We searched for the biaxial strain in the (001) plane at which the density of W2MoO9 (Cmmm) equals 5.25 g/cm³ to within 0.02 g/cm³. All runs used PBE as implemented in SIESTA 5.4.2. Only the settings 0, +1.2, +2.4 and +3.6 % can be computed.

The starting point was 0 %, which gave 5.50 g/cm³. So far the result is too high. It is known that stretching a crystal usually lowers its density. The search therefore moves to +1.2 %. There the value is 5.37 g/cm³. A linear estimate from the last two runs places the target near +2.3 %. We used the nearest available setting, +2.4 %, and obtained 5.26 g/cm³. This meets the tolerance. In total, the search required three runs.